Biaxial strain in the (010) plane as a handle on the mean nearest-neighbour distance of ZrHfCo4Si4 (C2/m)

Which biaxial strain in the (010) plane gives ZrHfCo4Si4 (C2/m) a mean nearest-neighbour distance of 2.355 Å, within 0.001 Å? Calculations with r2SCAN in the unnamed code will tell us. Here the choice is fixed in advance: a run is possible at -1, 0, +1 and +2 % and at no other setting.

First we try -1 %, which gives 2.335 Å. So far the result is too low. We know that stretching a crystal usually moves its atoms apart. That points us to +1 %, which comes out at 2.355 Å. Close enough to 2.355 Å, and the search ends after two runs.